Using PBE in the unnamed code, we look for the thickness of a hydrogen-capped film with (11-20) faces at which the electron affinity of Ge3Sn (R3m) equals 4.17 eV to within 0.02 eV. For this question the available settings are 6.4, 8.5, 10.6 and 12.7 Å. Intermediate values cannot be run.

A first run at 10.6 Å yields 4.03 eV. The value is below the target. With only one point we cannot tell the direction, so we try 12.7 Å next and get 4.18 eV. The result lies within the tolerance, which completes the search after two runs.